This section describes a search for the biaxial strain in the (0001) plane that brings the in-plane stress of CsTaS3 (P6_3mc) to -0.47 GPa, within a tolerance of 0.08 GPa. All runs used r2SCAN in VASP. Only the settings -2, -1, +1 and +2 % are accessible in these calculations.

At +2 %, the first calculation yields 0.71 GPa. Our value is too high. We know that more stretching needs more tensile stress, so the next setting to try is -1 %, and it yields -0.45 GPa. That result lies within the tolerance, so the search stops after two runs.